Which of these 8 crystals of 5 elements has a band gap of 2.53 eV, within 0.10 eV? We calculate the band gap one candidate at a time, using PBEsol in VASP 6.6.1. The table lists the mean nearest-neighbour distance for each candidate, from earlier calculations.

| candidate | mean nearest-neighbour distance (Å) |
|---|---|
| Zr2HfMoC2N2 (Cm) | 2.2278 |
| Ga2Sb2Te4SeS (Imm2) | 2.8548 |
| TaNb2Co3SiGe2 (Amm2) | 2.4373 |
| BaYCrCuO5 (P4mm) | 2.0484 |
| NaCaSiHO4 (P2_1) | 1.6321 |
| ZnGa2In2CdO8 (Pm) | 2.0072 |
| Na2Ga2SiGe3O12 (P1) | 1.7991 |
| Zn2Al2GaInO8 (C2/m) | 1.9555 |

In earlier results for crystals of 5 elements, mean nearest-neighbour distance and band gap mostly move in opposite directions. A larger mean nearest-neighbour distance points to a smaller band gap. The next candidate is picked on that basis.

Start: Na2Ga2SiGe3O12, with a band gap of 3.16 eV. The result is above target. We move to a larger mean nearest-neighbour distance and pick Zn2Al2GaInO8 (1.9555 Å). Result: 2.46 eV. This crystal fits the target 2.53 eV. The search ends here, after two runs.